We look for the biaxial strain in the (001) plane that brings the in-plane stress of Ni3Pd2PtSi3 (Pm) to 2.79 GPa, allowing a tolerance of 0.40 GPa. The calculations use PBE in Quantum ESPRESSO. Calculations are available only at -2, -1, +1 and +2 %, so the answer has to be one of these settings.

The search opens with a run at -1 %, which gives -1.95 GPa.

With the value too low, the relevant fact is that more stretching needs more tensile stress. Accordingly the next run uses +1 %, giving 1.63 GPa.

Drawing a straight line through the last two results, we expect the target near +1.6 %. We therefore run at +2 %, the closest available setting, and obtain 2.97 GPa.

Since this is within the tolerance of the target value, the search is complete after three runs.